Out of 10 crystals with the zinc-blende structure, which one has a shear modulus of 42.8 GPa within 4.0 GPa? Candidates are calculated one at a time with SevenNet-0 in SevenNet to answer this.

The candidates and their volumes per atom, as obtained in earlier calculations, are as follows:

```
candidate  volume per atom (Å³)
AlP                       20.84
BN                         5.93
CdS                       26.22
MgO                       12.32
RbF                       31.20
HgS                       27.14
AlAs                      23.50
CdO                       17.05
GeSn                      30.00
AlN                       10.65
```

Since earlier results for crystals with the zinc-blende structure show that a larger volume per atom mostly comes with a lower shear modulus, that relation is used to decide which candidate to try.

The search begins with CdO, for which the shear modulus is 18.0 GPa. Being too low, this calls for a candidate with a volume per atom that is smaller. MgO, at 12.32 Å³, gives 45.5 GPa. That matches the target of 42.8 GPa, and the search ends after two runs.